Picking one of the crystals of three elements by its maximum zone-centre phonon frequency without LO shift

Among 11 crystals of three elements, we look for a maximum zone-centre phonon frequency without LO shift of 148 cm⁻¹. Anything within 20 cm⁻¹ will do. The maximum zone-centre phonon frequency without LO shift comes from PBE+D3 calculations in CP2K, done for one candidate after another.

Before we start, here is the bulk modulus of each candidate, taken from earlier calculations.

```
candidate  structure  bulk modulus (GPa)
ZnIn2S4          I-4                40.8
GeSn2Sb           Cm                52.5
HgPbSe2          R3m                25.0
LiSbS2          R-3m                48.1
CdHgI4         P-4m2                14.0
Al4SbAs3       P-43m                64.4
Al2PN            R3m               111.9
SnPbBr6           R3                13.5
SiGeSn2          R3m                49.0
In2SeS         P-3m1                30.6
ZnGeN2           R3m               144.8
```

For crystals of three elements, past results show a trend. When the bulk modulus is higher, the maximum zone-centre phonon frequency without LO shift is mostly higher as well. We let this guide the search.

Candidate one is Al2PN, with a result of 639 cm⁻¹. Since the value exceeds the target, the next candidate should have a lower bulk modulus. This is CdHgI4, at 14.0 GPa, which yields 164 cm⁻¹. This crystal is the one we were looking for.